The task is to find, among 9 crystals that contain caesium, a crystal with a maximum zone-centre phonon frequency without LO shift of 243.82 cm⁻¹, to within 60.00 cm⁻¹, calculating one candidate at a time with PBEsol in GPAW 26.7.0. We already know the mean atomic mass of all the candidates:

```
candidate	structure	mean atomic mass (u)
CsTiTlH6	P3m1	43.5
CsN2	I4/mmm	53.6
CsCdSb	P4/nmm	122.4
Cs2LiBiCl6	P4/mmm	69.4
Cs2GeSnI6	P4/m	121.9
Cs2ZrCl6	Fm-3m	63.3
CsTiTlCl6	P3m1	66.4
Cs3CuGe4	Pmmn	94.1
Cs4SnS4	P-43m	86.5
```

Earlier results for crystals that contain caesium show that a higher mean atomic mass mostly goes with a lower maximum zone-centre phonon frequency without LO shift, and we use that to pick the next candidate.

The first calculation is for Cs4SnS4, and the result is 322.52 cm⁻¹.

The value lies above the target. A crystal with a higher mean atomic mass should help, so Cs3CuGe4 (94.1 u) is next, giving 270.87 cm⁻¹.

So the search stops here, since this crystal is the one we were after, found after two runs.